Determination of the strain along [001] under uniaxial stress at which AlCuS2 (I-42d) attains a specified uniaxial stress

At what strain along [001] under uniaxial stress does the uniaxial stress of AlCuS2 (I-42d) reach 0.54 GPa, within 0.10 GPa? Calculations with PBE in GPAW are used to answer this. Results can be obtained at -2, -1, +1 and +2 % and at no other setting.

The initial run is made at −1 % and gives −0.59 GPa. It is known that more stretching needs more tensile stress. With the current value too low, the appropriate next setting is therefore +2 %, giving 1.25 GPa. A straight line through the last two runs reaches the target at about +0.8 %. The nearest available setting, +1 %, gives 0.61 GPa. The result meets the target within the tolerance, and the search stops here, after three runs.